We have 12 crystals with the spinel structure and want one whose minimum direct gap is 3.649 eV, give or take 0.200 eV. The minimum direct gap is calculated with GPAW at the HSE06@PBE level, one crystal at a time. Note for beginners: the structures were not relaxed with the same method. That step was done beforehand with PBEsol.

We can make use of the mean atomic mass, which is known for every candidate and given in this table.

```
candidate	mean atomic mass (u)
Ge2SiN4	32.77
Na2MoO4	29.42
Lu2CdSe4	111.18
Mg2GeO4	26.46
CdAl2O4	32.91
Li2MoO4	24.83
MgIr2O4	67.53
Y2CdSe4	86.59
Al2CdS4	42.09
Mg2SnO4	33.05
Y2ZnSe4	79.87
Mg2SiO4	20.10
```

A helpful pattern from earlier results on crystals with the spinel structure is that a higher mean atomic mass usually comes with a smaller minimum direct gap. We follow it when choosing. We begin with Y2CdSe4, which gives a minimum direct gap of 1.476 eV. We are below the target, so we go to Al2CdS4, whose mean atomic mass is lower at 42.09 u. This gives 3.517 eV. This is within the tolerance, so this crystal is the one we were looking for.